Runs with r2SCAN in GPAW were made to find the biaxial strain in the (111) plane at which NaBr (rock salt) had a density of 3.154 g/cm³, within 0.007 g/cm³. Calculations could be carried out only at 0, +1, +2 and +3 %.

The search began at 0 %, which gave 3.241 g/cm³. Because stretching a crystal usually lowers its density, a result that was too high indicated which side to search next. The workflow ran +2 % and obtained 3.168 g/cm³. The last step had gone the right way but not far enough, so the next run was made at +3 %, further on. It gave 3.133 g/cm³. Between the neighbouring settings +2 % and +3 % the result crossed the target of 3.154 g/cm³, but neither setting gave a value within the tolerance, so no setting was found. The closest was +2 % at 3.168 g/cm³. On a straight line between the two results, the target was reached at about +2.4 %.